**Search among crystals of space group C2 that contain sulfur for a given Debye temperature**

Which of these 11 crystals of space group C2 that contain sulfur reaches a Debye temperature of 198.5 K within 5.0 K? Running them in turn with PBEsol in the unnamed code.

Candidates and their mean atomic mass, known in advance:

| candidate | mean atomic mass (u) |
|---|---|
| Lu4SO5 | 81 |
| Ga2Cu2Te3S | 85 |
| In2Ag2SeS3 | 78 |
| In2Cu2SeS3 | 66 |
| Fe2TeSO8F2 | 31 |
| GaPSe2S2 | 54 |
| InCuSeS | 72 |
| Al2Ag2Se3S | 67 |
| Ga4Cu2P2Se3S | 61 |
| Li2In4Bi2Se3S | 97 |
| ZnAu2SiSe2S2 | 89 |

Earlier results on crystals of space group C2 that contain sulfur: as the mean atomic mass rises, the Debye temperature mostly falls. A higher mean atomic mass usually means a lower Debye temperature. This guides which candidate to try.

1. Began with Ga4Cu2P2Se3S, which gives 332.4 K.
2. Over target, so higher mean atomic mass next. Candidate Li2In4Bi2Se3S, mean atomic mass 97 u. Result: 167.8 K.
3. From the last two results, a straight line points to a mean atomic mass of about 90 u. Ran ZnAu2SiSe2S2 (89 u): 200.2 K.

The crystal we looked for is found. The search ends.